The mean nearest-neighbour distance of Ta5Al2C3 (R-3m) is to be brought to 2.33 Å, within 0.01 Å, by choosing the pressure. PBE calculations in VASP are used. The possible settings are 0, 4, 8 and 16 GPa. Values between them were not calculated.

A first calculation at 4 GPa yields 2.31 Å.

The last result was too low. In general, pressure usually brings the atoms closer together. This led to 0 GPa as the next setting, with a result of 2.33 Å. The value is within the tolerance of the target, so the search stopped.